At which pressure does the band gap of TiWO5 (I4mm) come to 0.76 eV, within 0.02 eV? We answered this with LDA calculations in VASP. Only 0, 4, 8, 12 and 16 GPa are available as settings for the runs.

We started at 0 GPa. This gives 0.62 eV. Since the first run used an extreme setting and came out too low, the search could only continue in one direction. 4 GPa was next and gave 0.68 eV. The linear estimate is 9.3 GPa. The nearest setting we can use is 8 GPa. It gives 0.75 eV. The target was 0.76 eV, and this result is within the tolerance. The search ended after three runs.